We search 10 crystals that contain aluminium for an elastic constant C44 of 63.12 GPa, allowing a tolerance of 3.00 GPa. Each candidate is treated individually with VASP at the PBEsol level. For each candidate, the formation energy has been determined in earlier calculations. These values are collected below.

```
candidate	formation energy (eV/atom)
Al5GaN6 (R3)	-1.369
Al5Sb3P2 (R3m)	-0.215
Al4CSN2 (I-42m)	-0.910
AlCuIr2 (P3m1)	-0.129
Al2In3P5 (R3m)	-0.325
Al2Ga2B3As7 (I-4m2)	-0.036
Al2InP2N (I-4m2)	-0.477
AlGaO3 (R3c)	-2.549
Al3Sb2P (I-4m2)	-0.207
Zr2AlSb3 (P-4m2)	-0.633
```

For crystals that contain aluminium, prior data suggest that the formation energy and the elastic constant C44 move in opposite directions: a higher formation energy mostly coincides with a lower elastic constant C44. This relation is used to guide the search.

1. We begin with Al2InP2N, for which the elastic constant C44 comes out as 51.07 GPa.
2. This result is too low, so a crystal with a lower formation energy is chosen next: Zr2AlSb3, with a formation energy of -0.633 eV/atom. It gives 64.02 GPa.

Its result meets the target of 63.12 GPa, so this is the crystal that was looked for.